The maximum zone-centre phonon frequency without LO shift of LaYV2O8 (I-4) depends on the biaxial strain in the (100) plane, and r2SCAN runs in the unnamed code are used to find where it reaches 867 cm⁻¹, within 1 cm⁻¹. Only the settings -3, -2, -1 and 0 % are supported for runs.

At 0 %, the first run yields 848 cm⁻¹. With the first run at an end of the range and its value too low, only one direction is left to explore. The workflow continues with -2 %: 860 cm⁻¹. A straight line through the last two runs reaches the target at about -3.2 %. The nearest available setting is -3 %, which gives 867 cm⁻¹. That lies within the tolerance, which ends the search.